Screening crystals that contain sodium by band gap

Here we search 12 crystals that contain sodium for a band gap of 7.37 eV, to within 0.20 eV. Each candidate is calculated in turn with PBE, using Quantum ESPRESSO 7.5. The table below shows each candidate's formation energy, as found in earlier calculations.

```
candidate,structure,formation energy (eV/atom)
Na2ZnSiO4,Pc,-2.13
Na2V3Cl8,R-3m,-1.39
Na2AsH2Cl,Pm,-0.59
Na2TiMoO6,P4/mmm,-2.25
NaPd2,P6_3/mmc,-0.15
Na3LiTa2Nb2O12,Cm,-2.46
NaLaO2,I4_1/amd,-2.66
Na5LiF6,P-3m1,-2.72
NaAlSiO4,P6_3,-2.71
Na2TiCl6,Fm-3m,-1.66
NaLi2F3,I4/mmm,-2.84
NaSb3O9,P6/mmm,-1.04
```

Among crystals that contain sodium, a higher formation energy has mostly gone with a smaller band gap in earlier results. That is used here to pick candidates.

1. For the first candidate, Na2AsH2Cl, the calculated band gap is 0.17 eV.
2. Since the value falls short, we turn to Na5LiF6, with a lower formation energy of -2.72 eV/atom. The result is 6.18 eV.
3. Below target. Next is NaLi2F3, chosen for its lower formation energy (-2.84 eV/atom), and it gives 7.36 eV.

That is a match, which ends the search after three runs.